I want to find, among 14 crystals that contain molybdenum, one with a Fermi velocity of 4.16 ×10⁵ m/s, within 0.20 ×10⁵ m/s. I compute the candidates one after another with r2SCAN in VASP. I took the crystal structures from a previous relaxation with PBE.

The candidates and their known mean atomic masses:

| candidate | mean atomic mass (u) |
|---|---|
| CoMoSi (half-Heusler) | 60.99 |
| ReMo (R-3m) | 141.08 |
| TaWMo (P3m1) | 153.58 |
| TiMoC2 (R-3m) | 41.96 |
| MoSiC2 (P-4m2) | 37.01 |
| WMo3 (R-3m) | 117.92 |
| TaMoN2 (P-3m1) | 76.23 |
| Ni2CuMo (P-6m2) | 69.22 |
| NbMo2 (I4/mmm) | 94.94 |
| WMoN2 (Imm2) | 76.95 |
| MoC (WC type) | 53.98 |
| HfMoCN (R3m) | 75.11 |
| MoGeSnC (P3m1) | 74.83 |
| TiMo3 (Cmmm) | 83.93 |

I guide the choice by a trend seen in earlier results for crystals that contain molybdenum: those with a higher mean atomic mass mostly have a higher Fermi velocity.

I start with TaMoN2. Its Fermi velocity comes out as 6.17 ×10⁵ m/s.

With the result above the target, I go to a lower mean atomic mass and calculate MoSiC2 (37.01 u). It gives 3.81 ×10⁵ m/s.

From a straight line through the previous two points, I expect the target at a mean atomic mass of roughly 42.83 u. I calculate TiMoC2 (41.96 u), the nearest one left, and obtain 5.38 ×10⁵ m/s.

Outcome: no crystal found. The window for the mean atomic mass set by the results and the search rule runs from 37.01 u to 41.96 u, and I have no untried candidate inside it. Closest result: MoSiC2, 3.81 ×10⁵ m/s.